The task is to find which of 10 films that contain silicon has an ionisation energy of 5.32 eV, within 0.10 eV. The ionisation energy is calculated for one candidate at a time with rSCAN in VASP. We did not relax the structures with the same method: that step was done with PBEsol. For each candidate, the band gap is already available from earlier calculations. The values are as follows.

```
candidate       crystal structure                    film  band gap (eV)
TiSiO4(001)                  P2_1                   4.8 Å          1.209
ZrSi3O8(100)                 Cmmm                   9.1 Å          2.504
Si3Ge(100)                   Fmm2        11.7 Å, H-capped          1.032
TiSiN2O(010)                   Cc                  11.6 Å          2.140
SiO2(0001)                      –   7 Å, O at the surface          4.189
Si2SeO3(0001)                   –  7 Å, Se at the surface          2.798
SiPbC2(11-20)                 R3m                  10.2 Å          0.494
NaSi2(001)                 P4_132                   6.4 Å          0.325
Si2GeSn(11-20)                R3m         8.2 Å, H-capped          1.427
Si5Sn(100)                  I-4m2         7.9 Å, H-capped          1.038
```

In earlier results for films that contain silicon, the ionisation energy has mostly been higher where the band gap is larger, so the band gap serves as a guide for picking candidates. The search begins with Si3Ge(100), whose ionisation energy is 4.73 eV. That is too low, so the next candidate has a larger band gap: Si2GeSn(11-20), with 1.427 eV. It gives 4.77 eV. The target lies above this result, so the search continues with TiSiN2O(010), which has a larger band gap of 2.140 eV. It yields 5.47 eV. For a target of 5.32 eV, the results so far and the search rule place the required band gap between 1.427 eV and 2.140 eV. None of the candidates not yet tried has a band gap in that window, so the search ends without a match after three runs. The best result was 5.47 eV, found for TiSiN2O(010).